Crystals of space group C2 that contain oxygen: crystal with a given Young's modulus

Question: which of the 13 crystals of space group C2 that contain oxygen has a Young's modulus of 68 GPa, within 5 GPa? The Young's modulus is calculated with SevenNet-l3i5 in SevenNet, one candidate at a time. Earlier calculations give the following values of formation energy for the candidates.

| candidate | formation energy (eV/atom) |
|---|---|
| Sc4Se2SO3 | -2.40 |
| Cu5Au3O4 | -0.27 |
| TiGe2O6 | -2.09 |
| LaYTa2O8 | -3.24 |
| YScTa2O8 | -3.18 |
| YTiTa2O8 | -2.97 |
| CaZn2O3 | -1.87 |
| Na4IrRuO6 | -1.26 |
| TiC2O6 | -1.60 |
| K6TaNbO16 | -1.41 |
| Au2AsPO8 | -1.00 |
| Si4GeSnO12 | -2.33 |
| Sc2TaNbO8 | -3.05 |

Earlier results for crystals of space group C2 that contain oxygen show that those with a higher formation energy mostly have a lower Young's modulus. This guides the choice among the candidates.

First, YScTa2O8. Result: 157 GPa. Above the target, so the choice moves to a higher formation energy. K6TaNbO16 (-1.41 eV/atom) gives 34 GPa. A straight line through the last two results puts the target at a formation energy of about -1.90 eV/atom. Nearest among those left: CaZn2O3 (-1.87 eV/atom), which gives 69 GPa. The result matches the target 68 GPa, so this is the crystal looked for. The search stops after three runs.